**A screen of crystals that contain nitrogen for a chosen band gap**

The question was which of 12 crystals that contain nitrogen had a band gap of 1.20 eV, within 0.20 eV. We calculated the band gap one candidate at a time, with r2SCAN in the unnamed plane-wave code. We already had the mean atomic mass of all candidates. Here it is.

<table>
<tr><th>candidate</th><th>structure</th><th>mean atomic mass (u)</th></tr>
<tr><td>Ga3AlN4</td><td>Cmc2_1</td><td>36.52</td></tr>
<tr><td>TaN</td><td>Imm2</td><td>97.48</td></tr>
<tr><td>YAl7N8</td><td>Cm</td><td>24.36</td></tr>
<tr><td>AlN</td><td>P6_3/mmc</td><td>20.49</td></tr>
<tr><td>LaTiO2N</td><td>P1</td><td>46.56</td></tr>
<tr><td>Ta3N</td><td>P-3m1</td><td>139.21</td></tr>
<tr><td>Mo2N</td><td>I4_1/amd</td><td>68.64</td></tr>
<tr><td>Si3N4</td><td>P6_3/m</td><td>20.04</td></tr>
<tr><td>GaN</td><td>R3m</td><td>41.87</td></tr>
<tr><td>AlN</td><td>zinc blende</td><td>20.49</td></tr>
<tr><td>Ge2SiN4</td><td>Pm</td><td>32.77</td></tr>
<tr><td>ScAl3N4</td><td>Cm</td><td>22.74</td></tr>
</table>

Earlier results for crystals that contain nitrogen showed a pattern. Those with a higher mean atomic mass mostly had a smaller band gap. This guided the choice.

TaN was calculated first. The band gap was 0.00 eV.

The value fell short, so we moved to a lower mean atomic mass. LaTiO2N, at 46.56 u, gave 0.69 eV.

That was too low. So a crystal with a lower mean atomic mass came next: Ga3AlN4, with 36.52 u. It gave 2.92 eV.

A linear estimate placed the target at a mean atomic mass of about 44.26 u. Among the remaining crystals, GaN was closest at 41.87 u. It came out at 1.17 eV.

That was within the tolerance, so this crystal was the one sought. No more crystals were tried.